### Which of the crystals of space group R3m has the wanted bulk modulus

The question was which of these 10 crystals of space group R3m has a bulk modulus of 38 GPa, give or take 2 GPa. I ran the candidates one by one with PBE+D3(BJ) in VASP. Earlier calculations give the volume per atom for each candidate:

```
candidate,volume per atom (Å³)
Zn2PBr,23.319
ZrHfI2N2,20.427
Mg2AsBr,27.901
ZnSiN2,10.513
WPBr,18.377
Ga2TeSe,27.163
BiSbTe3,32.533
In2SeS,27.690
NbSbN2Cl2,17.342
LiHO,7.429
```

For crystals of space group R3m, earlier results show a clear trend. A larger volume per atom usually means a lower bulk modulus. So I picked candidates with that in mind.

ZrHfI2N2 came first, with a result of 54 GPa.

That is too high, so I picked a crystal with a larger volume per atom: Zn2PBr, at 23.319 Å³. It gave 37 GPa.

That matches 38 GPa within the tolerance. This is the one. It took two runs.